Using PBEsol in VASP, we look for the biaxial strain in the (001) plane at which CaSO4 (Cmcm) has a volume per atom of 12.10 Å³, give or take 0.03 Å³. Only the settings -2.4, -1.6, -0.8 and 0 % can be used for runs.

A first run at -0.8 % yields 12.45 Å³. The current value is too high. Since stretching a crystal usually gives it more volume, the next setting has to lie on the side that corrects this, which is -1.6 %. It gives 12.28 Å³. A straight line through the last two runs reaches the target at about -2.45 %. The nearest setting available is -2.4 %, which gives 12.11 Å³. The result is within the tolerance, which ends the search.